Target: a Debye temperature of 318.76 K, within 6.00 K, from a pool of 12 crystals of space group Pmm2 that contain selenium. Each run covers one candidate, using PBE in VASP 6.6.1.

The table below lists the volume per atom for each candidate, as known from earlier calculations.

| candidate | volume per atom (Å³) |
|---|---|
| Zn2Be2TeSe3 | 21.7 |
| MgHgTeSe | 32.1 |
| Zn3CdTe2SeS | 27.1 |
| ZnHgSeS | 25.1 |
| ScCuSeO | 16.4 |
| CaCdSeS | 30.6 |
| Cd4TeSe2S | 30.3 |
| Zn2Hg2SeS3 | 24.2 |
| MgZn2HgSe4 | 26.1 |
| MgCd2HgSe4 | 29.3 |
| MgPbSeS | 26.5 |
| ZnCdHg2SeS3 | 25.7 |

Among crystals of space group Pmm2 that contain selenium, a larger volume per atom has mostly gone with a lower Debye temperature in earlier results, and the search uses this as a guide.

We start with Zn3CdTe2SeS, which gives 226.99 K. The value lies below the target. Next is Zn2Be2TeSe3, whose volume per atom of 21.7 Å³ is smaller, and it gives 315.22 K. Here the search ends, since this is the crystal that was looked for.